We determine the share of Na replaced by Li at which the volume per atom of Na4B2O5 (C2/c) reaches 10.580 Å³ within 0.100 Å³, using PBE calculations in VASP 6.6.1. Runs are available at 0, 12.5, 50, 87.5 and 100 % and at no intermediate values.

The first run, at 87.5 %, gives 9.776 Å³. Below target after one run, the search continues at 12.5 %, with a result of 11.572 Å³. The linear estimate from the last two runs is about 54 %. At 50 %, nearest to it, the result is 10.541 Å³. Agreement with the target of 10.580 Å³ is within the tolerance, which concludes the search after three runs.